Screening films with (010) faces for a prescribed electron affinity

The question to be answered is which of 12 films with (010) faces has an electron affinity of 3.87 eV, within 0.10 eV. The electron affinity is calculated for one candidate at a time with HSE06+D3(BJ) in VASP. All structures used here had been relaxed beforehand, with PBEsol.

The table below lists the band gap of the candidates, taken from earlier calculations.

| candidate | crystal structure | film | band gap (eV) |
|---|---|---|---|
| GeSnN2(010) | Ima2 | 7.7 Å | 2.09 |
| Ga3InSbAs3(010) | Cm | 10.4 Å | 1.26 |
| Mg4TeSe3(010) | Cm | 8.6 Å | 3.55 |
| AlB3As2P2(010) | Cm | 8.5 Å | 1.07 |
| LiAsSe2(010) | Cc | 8.1 Å | 1.29 |
| In3Sb2P(010) | Imm2 | 13.4 Å | 1.05 |
| MgZn3SeS3(010) | Cm | 9.7 Å | 3.73 |
| CdHg2Te3(010) | Imm2 | 13.8 Å | 1.26 |
| SrCaH4(010) | Pmc2_1 | 20.8 Å | 3.50 |
| BiSbTe2S(010) | Cm | 8.4 Å | 0.99 |
| Al2In3SbAs4(010) | Cm | 8.5 Å | 1.70 |
| LaCO(010) | C2/m | 5.9 Å | 4.04 |

Among films with (010) faces, a larger band gap has mostly been found to go with a smaller electron affinity. The choice of candidates is guided accordingly.

1. A first calculation is made for GeSnN2(010), giving 2.98 eV.
2. The value lies below the target. A candidate with a smaller band gap is therefore needed, and Ga3InSbAs3(010), with 1.26 eV, is calculated, giving 3.96 eV.

This crystal is therefore the one sought, and the search is ended.